A value of the share of Ga replaced by B is looked for at which the transverse speed of sound of AlGa2In2Sb5 (C222_1) lies within 0.002 km/s of 2.247 km/s. The calculations are done in UPET with PET-OMat-S. Calculations can be run only at the following settings: 25, 50, 75 and 100 %.

First, the calculation is run at 25 %, giving 2.151 km/s. The first run was made at an end of the range, and the value obtained was too low. Only the settings on one side therefore remain, so 50 % is tried next. It gives 2.172 km/s.

Since the last step was in the right direction but too short, the next run is made at 75 %, further along. It gives 2.247 km/s. The difference from the target, 2.247 km/s, is now within the tolerance, so the search can be ended.